Problem: at which share of B replaced by Al does the volume per atom of B6O (R-3m) reach 22.147 Å³, within 0.700 Å³? We answer this with MACE-MPA-0 calculations in MACE. Calculations are available only at the following settings: 0, 16.7, 66.7, 83.3 and 100 %.

We begin at 16.7 % and obtain 8.579 Å³. The value is too low, but one result does not show the direction. A second run at 66.7 % gives 14.694 Å³. Moving further in the same direction, to 100 %, we obtain 21.658 Å³. Since this result is within the tolerance of the target, no further run is needed.